This section describes a search: at which biaxial strain in the (11-20) plane does the mean nearest-neighbour distance of Ni3Au3Sn2 (R-3m) come to 2.6066 Å, within 0.0010 Å? The calculations were done with r2SCAN, using the unnamed code. Keep in mind that calculations can be run only at -1.5, -0.75, 0, +0.75 and +1.5 %, so the answer has to be one of these settings.

Our starting point is 0 %, which gives 2.5952 Å. The result so far is too low, and stretching a crystal usually moves its atoms apart. On that basis the search continues with +1.5 %, which returns 2.6071 Å.

The result lies within the tolerance, which completes the search after two runs. For reference, interpolating between runs gives about +1.437 % as the setting for exactly 2.6066 Å.